**Which of the films that contain antimony has the wanted electron affinity**

This entry searches 12 films that contain antimony for an electron affinity of 4.070 eV, within 0.020 eV. Each candidate is calculated in turn with WC in GPAW. r2SCAN was used for the preceding structure relaxation. The table lists the band gap of each candidate, taken from earlier calculations.

```
candidate,crystal structure,film,band gap (eV)
AlGaSbAs(11-20),R3m,8.3 Å,0.847
GaSb(10-10),wurtzite,7.5 Å,0.535
GaIn2SbAs2(010),Imm2,6.4 Å,0.236
InAlSb2(11-20),P3m1,4.5 Å,1.473
Ga3In2Sb5(100),Imm2,8.9 Å,0.689
Ge2BiSbTe5(010),Cm,12.1 Å,0.658
Al4InSb4P(100),I-4,9.6 Å,0.520
InSb(11-20),wurtzite,6.9 Å,0.751
PbSbS2Br(100),C2/m,20.5 Å,0.627
Ga5Sb3As2(100),Imm2,4.2 Å,1.220
B3SbAs2(11-20),P3m1,3.5 Å,1.160
Al2InSb3(100),I-4m2,11.1 Å,0.533
```

Earlier results for films that contain antimony show that a larger band gap mostly goes with a smaller electron affinity. This guides the choice of candidates.

First candidate: Ga5Sb3As2(100), with an electron affinity of 3.686 eV.

The result is below the target. The next candidate should have a smaller band gap. GaSb(10-10), at 0.535 eV, gives 4.067 eV.

The search ends with this crystal, after two runs. Its result is within the tolerance.